The question addressed here is which of 10 crystals that contain hafnium reaches a mean nearest-neighbour distance of 1.79 Å, with a tolerance of 0.02 Å. It is answered by calculating the mean nearest-neighbour distance with PBE+D3(BJ) in the unnamed code, candidate by candidate. For all candidates, the mean atomic mass is available in advance, as shown below.

| candidate | mean atomic mass (u) |
|---|---|
| HfBrN (Pmmn) | 90.8 |
| ZrHf4Ti3S16 (P-3m1) | 60.9 |
| ZrHf3Se8 (P-3m1) | 104.9 |
| HfTaSi2O8 (C2/m) | 45.3 |
| HfSeS (P-3m1) | 96.5 |
| HfTaSe3S (Cm) | 104.7 |
| HfTiTe4 (P-3m1) | 122.8 |
| ZrHf2Se5S (Cm) | 97.2 |
| HfPtSe2S2 (P2/m) | 99.3 |
| HfPt3Te8 (C2/m) | 148.7 |

Previous results for crystals that contain hafnium suggest that the mean nearest-neighbour distance is mostly larger when the mean atomic mass is higher, and the candidates are chosen accordingly. ZrHf3Se8 is taken as the starting candidate, and its mean nearest-neighbour distance is found to be 2.67 Å. With the value too high, HfTaSi2O8 is chosen next for its lower mean atomic mass of 45.3 u. The calculation returns 1.78 Å. With this result inside the tolerance, the crystal sought has been found after two runs.